## The maximum zone-centre phonon frequency without LO shift we want: a search through crystals that contain thallium

Among 14 crystals that contain thallium, I look for one with a maximum zone-centre phonon frequency without LO shift of 263.7 cm⁻¹, within 10.0 cm⁻¹, calculating one candidate at a time with PET-MAD-S 1.6 in UPET. Earlier calculations give the mean nearest-neighbour distance for each candidate, listed below.

```
candidate      structure  mean nearest-neighbour distance (Å)
TlCuSeS              P-4                               2.4032
KTlBr2             P-3m1                               3.3184
AlGaTlP3            Imm2                               2.4146
Y3TlP4             Pm-3m                               2.8548
TlGeI3              Cmcm                               3.1071
ScTlGe      half-Heusler                               2.9184
VTlC2                R3m                               1.9718
RbTlPb2I6         P4/mmm                               3.3936
Tl6I3N             Fm-3m                               2.9561
Mg2ZnTl            F-43m                               3.0308
La2MgTlAg4        P4/mmm                               3.1119
Tl4Br3Cl            Cmmm                               3.4056
NbTlSi2           P6_3mc                               2.5857
Tl3SbTe3             R3m                               3.0522
```

I let earlier results for crystals that contain thallium guide the choice. In those, the maximum zone-centre phonon frequency without LO shift is mostly lower where the mean nearest-neighbour distance is larger.

My first calculation is for Tl3SbTe3 and gives 153.9 cm⁻¹. Since the result lies below the target, I pick Y3TlP4, whose mean nearest-neighbour distance is smaller at 2.8548 Å. It gives 258.3 cm⁻¹. This meets the target 263.7 cm⁻¹ within the tolerance, and the search ends with this crystal.